GaIn3Te4 (I422): biaxial strain in the (001) plane needed for a given volume per atom

Target: a volume per atom of 28.690 Å³ (within 0.060 Å³) for GaIn3Te4 (I422). The biaxial strain in the (001) plane is varied and each setting is calculated with LDA in VASP. The entries for this crystal cover 0, +0.75, +1.5 and +2.25 % and no other settings.

At 0 %, the starting point, the result is 28.572 Å³. The last result is too low. As stretching a crystal usually gives it more volume, the next candidate is +0.75 %, whose run gives 28.872 Å³. The search ends without a setting that satisfies the tolerance. The results for the neighbours 0 % and +0.75 % lie on either side of 28.690 Å³. The better of the two is 0 %, at 28.572 Å³. Linear interpolation between them suggests a setting of about +0.30 %.